Which of 8 single layers that contain sulfur has an electron affinity of 4.35 eV, within 0.03 eV? We calculate the electron affinity with TPSS in VASP, one candidate at a time. The following table gives, for every candidate, the mean nearest-neighbour distance known from earlier calculations.

```
candidate    mean nearest-neighbour distance (Å)
Ge2Bi2S5                                  2.7325
BiSb3Te4SeS                               2.9549
TiS2                                      2.4288
Sn3Te2S4                                  2.6536
Sn3Se2S4                                  2.6127
Sb2S3                                     2.7207
BiSb3Te4S2                                2.9395
Ge2Sb2S5                                  2.6924
```

The choice of the next candidate follows a trend seen in earlier results for single layers that contain sulfur: a larger mean nearest-neighbour distance mostly comes with a smaller electron affinity. We take Sn3Te2S4 first and obtain an electron affinity of 5.15 eV. We are above the target and move to BiSb3Te4S2, whose mean nearest-neighbour distance of 2.9395 Å is larger. This gives 4.35 eV. The result meets the target of 4.35 eV, so this crystal is the one sought.